InCuTe2 (I-42d) with the pressure varied to match a required lattice parameter a

For InCuTe2 (I-42d), the question was which pressure would bring the lattice parameter a to 6.0830 Å, within 0.0090 Å. Runs with PBEsol in VASP 6.6.1 were made to settle it. Only 0, 1.5, 3 and 6 GPa were open to calculation, so the answer had to be chosen from among these values.

We began at 0 GPa and obtained 6.1822 Å. Given a value that was too high, and given that pressure usually shortens the lattice parameters, the search moved to 3 GPa. The calculation returned 6.0796 Å.

The result was close enough to 6.0830 Å, within the tolerance, and the search stopped here. Had we wanted exactly 6.0830 Å, interpolation between the runs suggested a setting of about 2.90 GPa.